**The pressure required for a given lattice parameter a of AlAg (Cmmm)**

The question considered here is at which pressure the lattice parameter a of AlAg (Cmmm) reaches 2.8450 Å, to within 0.0020 Å. It is answered by calculations with LDA in SIESTA. It should be understood that results can be obtained solely at 0, 2.5, 5 and 10 GPa.

A first calculation at 5 GPa yields 2.8364 Å.
The next run uses 2.5 GPa and gives 2.8452 Å. This setting was chosen because the value so far was too low, and pressure usually shortens the lattice parameters.
With 2.8452 Å at 2.5 GPa, the target is met after two runs.